Calculations with PBE in VASP 6.6.1 were used to find the pressure at which MgZn4CuO6 (P3m1) has a lattice parameter a of 3.265 Å, within 0.003 Å. The settings at which runs are possible are limited to 0, 2, 4 and 8 GPa.

A value of 3.279 Å was obtained from the first run, at 0 GPa. So far the value is too high. The next setting, 2 GPa, was picked on the side indicated by the fact that pressure usually shortens the lattice parameters, and it gave 3.263 Å. This agrees with the target of 3.265 Å within the tolerance. In total, two runs were made.